Which of 8 crystals that contain selenium has an effective hole mass of 0.130 mₑ, within 0.020 mₑ? We calculate the effective hole mass with PBE+D2 in Quantum ESPRESSO, one candidate at a time. The structures come from an earlier relaxation with PBE+D3(BJ).

The table lists the minimum direct gap of every candidate, taken from earlier calculations.

| candidate | minimum direct gap (eV) |
|---|---|
| In2SeS (P-3m1) | 0.551 |
| GaInSe2 (R3m) | 0.328 |
| MoSe2 (P6_3/mmc) | 1.458 |
| Ga4Se3S (P3m1) | 0.928 |
| In4Se3S (P3m1) | 0.383 |
| GaIn3Se3S (P3m1) | 0.465 |
| ScSbTeSe2 (R3m) | 0.616 |
| Al4Se3S (P3m1) | 2.192 |

Among crystals that contain selenium, a larger minimum direct gap mostly goes with a larger effective hole mass, according to earlier results. This guides our next pick.

We begin the search with MoSe2 and obtain 0.908 mₑ.

That is too high, so we turn to a crystal with a smaller minimum direct gap: GaInSe2, with 0.328 eV. It gives 0.121 mₑ.

The result lies within the tolerance of the target, which makes this the crystal we seek.